**Finding the strain along a shortest lattice vector under uniaxial stress that gives TiPt2Se4S2 (single layer) a target band gap**

For TiPt2Se4S2 (single layer), the goal is a band gap of 0.42 eV within 0.01 eV, and PBEsol calculations in VASP are used to find the strain along a shortest lattice vector under uniaxial stress that achieves it. Because the runs could be performed only at -2, -1, 0, +1 and +2 %, the search for the wanted value is restricted to these settings.

The first run, at 0 %, gives 0.54 eV. Since the value is too high and one point gives no direction, we try -2 % next, which yields 0.41 eV. This meets the target of 0.42 eV within the tolerance, and the search stops. Between the calculated points, a value of exactly 0.42 eV would correspond to about -1.85 %.